The question is which biaxial strain in the (0001) plane brings the volume per atom of SiGe3 (P3m1) to 22.61 Å³ within 0.10 Å³. It is answered by runs with PBE in GPAW 26.7.0. The available settings are limited to -4.5, -3, -1.5 and 0 %.

The search begins at 0 %, which gives 22.95 Å³. So far the value is too high. It is known that stretching a crystal usually gives it more volume. This points to -3 % as the next setting. The result is 21.81 Å³.

By a straight line through the last two results, the target lies at about -0.9 %. The nearest setting available is -1.5 %. There the result is 22.37 Å³. The search ends without a match. Between the neighbouring settings -1.5 % and 0 %, the results bracket 22.61 Å³. Neither is close enough. The best is -1.5 %, with 22.37 Å³. A straight line puts the target at about -0.9 %.